### Selecting from crystals of space group P-3m1 for a required band gap

The question here is which of 14 crystals of space group P-3m1 has a band gap of 1.73 eV, within 0.20 eV. We calculate the band gap for one candidate at a time, using r2SCAN+D4 in VASP.

We start from results that are already available. Earlier calculations give the following values of mean nearest-neighbour distance for the candidates.

| candidate | mean nearest-neighbour distance (Å) |
|---|---|
| La2O3 | 2.430 |
| BaMg2As2 | 2.822 |
| MgZn2Au3 | 2.680 |
| SrMg2As2 | 2.771 |
| BiTe | 3.099 |
| Lu2SO2 | 2.333 |
| Si2SeS3 | 2.330 |
| CaMg2As2 | 2.720 |
| Bi2Se | 3.003 |
| CaH2O2 | 1.246 |
| La2SO2 | 2.538 |
| MgH2O2 | 1.187 |
| Bi2Te | 3.102 |
| BiSe | 2.926 |

In crystals of space group P-3m1, as earlier results show, the band gap mostly decreases as the mean nearest-neighbour distance becomes larger. This served as our guide in the search.

We start with BaMg2As2, which gives 1.43 eV.

Since the value is too low, the next choice is CaMg2As2, with a smaller mean nearest-neighbour distance of 2.720 Å. Its result is 1.65 eV.

This crystal therefore meets the requirement, which completes the search after two runs.